The goal is a Fermi velocity of 3.926 ×10⁵ m/s for WMoSiN (Pmm2), within 0.010 ×10⁵ m/s. We look for the strain along [010] under uniaxial stress that gives it. The runs use PBEsol in GPAW. There are runs at 0, +1, +2 and +3 %. Those are the only settings we can use.

First try: +2 %. That gives 3.867 ×10⁵ m/s. The value is below the target. We do not yet know the direction, so the next run is at +1 %. That gives 3.794 ×10⁵ m/s. The last two runs define a straight line. That line reaches the target around +2.8 %. So we go to +3 %, which gives 3.926 ×10⁵ m/s. This meets the target 3.926 ×10⁵ m/s within the tolerance. No more runs are needed.